At which pressure does Au (fcc) have a mean nearest-neighbour distance of 2.865 Å? A deviation of up to 0.002 Å is accepted. The search uses PBEsol calculations run in the unnamed plane-wave code. Only the settings 0, 2, 4 and 8 GPa are available for runs.

The first run is made at 0 GPa. It gives 2.886 Å. The current value is too high. It is known that pressure usually brings the atoms closer together. The next setting is chosen on that basis. The run uses 4 GPa. It gives 2.865 Å. This lies within the tolerance. The search ends after two runs.